Among 12 crystals of four elements, I looked for one with an elastic constant C11 of 46.0 GPa to within 10.0 GPa, running SevenNet-l3i5 in SevenNet 0.13.0 on one candidate after the other. Earlier calculations already provide the volume per atom of all candidates:

\begin{tabular}{lr}
\hline
candidate & volume per atom (Å³) \\
\hline
In2GeSnO6 (R3) & 13.253 \\
ZnPbTeSe (P3m1) & 33.185 \\
NiPd2SiGe2 (P-4m2) & 15.203 \\
Sc2AlBiO6 (P-6m2) & 13.127 \\
Li2TaNbS6 (R-3) & 19.083 \\
NbVCo3Cu3 (P-4m2) & 12.039 \\
Zn2CdHg3Te6 (P3m1) & 34.386 \\
TiVPb2O6 (P4/mmm) & 12.352 \\
Cs2TaNbO6 (P4/mmm) & 14.373 \\
HfVCN (P4/mmm) & 10.853 \\
Zr5AlSiC3 (R3m) & 16.211 \\
Al2SnPbO6 (P-3m1) & 12.493 \\
\hline
\end{tabular}

For crystals of four elements, earlier results link a larger volume per atom to a lower elastic constant C11 in most cases. This is used to pick the next candidate.

First up is Al2SnPbO6. Its elastic constant C11 comes out at 161.8 GPa.

Too high. The next candidate is Li2TaNbS6, whose volume per atom is larger at 19.083 Å³, and it gives 87.6 GPa.

That is too high, so the next pick has a larger volume per atom: ZnPbTeSe, with 33.185 Å³. It gives 48.1 GPa.

The value is acceptably close to 46.0 GPa, which makes this crystal the answer.